### Search of calcium-doped crystals that contain oxygen for a set value of change in volume per atom

This section records a search among 15 calcium-doped crystals that contain oxygen for one with a change in volume per atom of 1.16 %, with a tolerance of 0.20 %. Candidates are calculated one after another with PBEsol using VASP. Earlier calculations provide the distance to the site's neighbours of every candidate, as listed in the following table.

| candidate | crystal structure | defect | mean distance to neighbours (Å) |
|---|---|---|---|
| Sc2AlGaO6 | R3 | Ca-doped, cell of 40 atoms | 2.30 |
| ZnO | wurtzite | Ca-doped, cell of 36 atoms | 2.19 |
| TaFePb2O6 | Fm-3m | Ca-doped, cell of 40 atoms | 2.12 |
| BaO2 | I4/mmm | Ca-doped, cell of 24 atoms | 2.62 |
| Sr3AlO4F | I4/mcm | Ca-doped, cell of 36 atoms | 2.80 |
| InGaZnO4 | R3m | Ca-doped, cell of 28 atoms | 2.32 |
| Na3CuO2 | Ibam | Ca-doped, cell of 24 atoms | 2.29 |
| LiNbO3 | R3c | Ca-doped, cell of 40 atoms | 2.27 |
| SrO | rock salt | Ca-doped, cell of 32 atoms | 2.49 |
| Sr2ZrHfO6 | I4/m | Ca-doped, cell of 30 atoms | 2.67 |
| ScIn3O6 | R3 | Ca-doped, cell of 40 atoms | 2.30 |
| Ba2ZrPbO6 | Fm-3m | Ca-doped, cell of 40 atoms | 2.94 |
| BaTiO3 | P4mm | Ca-doped, cell of 40 atoms | 2.79 |
| KNbO3 | R3m | Ca-doped, cell of 35 atoms | 2.76 |
| LuYO3 | P3m1 | Ca-doped, cell of 30 atoms | 2.26 |

Previous work on calcium-doped crystals that contain oxygen shows that a larger distance to the site's neighbours usually goes with a smaller change in volume per atom. Within calcium-doped crystals that contain oxygen, this serves as a guide when choosing which candidate to calculate. The search starts with Ca-doped SrO, which gives -1.18 %. This is too low, so the next candidate has a smaller distance to the site's neighbours: Ca-doped TaFePb2O6, with 2.12 Å. It gives 2.44 %. A linear estimate from the last two results places the target at a distance to the site's neighbours of about 2.25 Å. The nearest remaining candidate is Ca-doped LuYO3, at 2.26 Å, which yields 1.21 %. The crystal sought has therefore been found, after three runs.